Question: which of 13 crystals of space group R3m has a longitudinal speed of sound of 6.6 km/s, within 0.3 km/s? We calculate the longitudinal speed of sound with PET-OMAD-S+D3(BJ) in UPET, one candidate at a time. For each candidate we already have the mean atomic mass:

| candidate | mean atomic mass (u) |
|---|---|
| Ga7Sb2As5 | 79 |
| Al2AsP | 40 |
| Si7SnC8 | 26 |
| In5BiSb4 | 127 |
| Al7Sb2As5 | 58 |
| Si4SnC5 | 29 |
| Be3CdSe3S | 51 |
| Si4GeC5 | 25 |
| Sc2AlIn2N5 | 42 |
| Al4SbAs3 | 57 |
| Sc2GaIn2N5 | 46 |
| Al4InP5 | 38 |
| In7Sb2As5 | 102 |

Among crystals of space group R3m, a higher mean atomic mass has mostly gone with a lower longitudinal speed of sound in earlier results, so the search uses that.

First candidate: Si4SnC5. Its longitudinal speed of sound comes out at 9.5 km/s.

Too high, so we go to a higher mean atomic mass: Al7Sb2As5 (58 u), which gives 5.2 km/s.

The last two results, on a straight line, point to a mean atomic mass of about 49 u. Be3CdSe3S is closest with 51 u and gives 5.1 km/s.

Be3CdSe3S moves us away from the target instead of toward it. The mean atomic mass alone does not settle it. We go on searching. Since that is too low, we pick a crystal with a lower mean atomic mass, namely Al4InP5 at 38 u. It gives 6.7 km/s.

So this is the crystal we were looking for.